**Finding the share of Te replaced by Se that gives PbTe (Cmcm) the wanted lattice parameter b**

Here the target is a lattice parameter b of 7.698 Å for PbTe (Cmcm), within 0.020 Å, and the quantity we vary is the share of Te replaced by Se. Calculations are done with PET-OMAD-S in UPET 0.3.1. Keep in mind that calculations are available only at 0, 12.5, 50, 75 and 100 %, so the answer has to be one of these settings.

Starting at 75 %, we find 7.430 Å.

This is too low, and one run does not tell us which way to go. A second run at 12.5 % gives 7.705 Å.

The result lies within the tolerance, and we are done.